# Looking through crystals of space group R-3m for a target elastic constant C44

I looked for a crystal with an elastic constant C44 of 71.9 GPa, within 3.0 GPa, among 12 crystals of space group R-3m, working through them one at a time with PBEsol in SIESTA.

For each candidate, the volume per atom is known from earlier calculations. Here they are:

| candidate | volume per atom (Å³) |
|---|---|
| GaCuS2 | 19.30 |
| Ca2PBr | 26.25 |
| NaAlO2 | 9.55 |
| SrNiF6 | 11.79 |
| ZrSn3S8 | 23.13 |
| RbICl2 | 32.06 |
| Ba2PBr | 35.98 |
| KCrS2 | 19.67 |
| Y3Sc2N5 | 13.10 |
| RbKSn2O3 | 22.18 |
| CaLi4CdSn2 | 19.59 |
| BaSrF4 | 17.66 |

The choice was guided by earlier results for crystals of space group R-3m, where those with a larger volume per atom mostly have a lower elastic constant C44.

1. I started with SrNiF6, whose elastic constant C44 came out at 29.1 GPa.
2. This was too low, which called for a smaller volume per atom. I chose NaAlO2 at 9.55 Å³, and the result was 72.2 GPa.

This is therefore the crystal the search was meant to find, reached after two runs.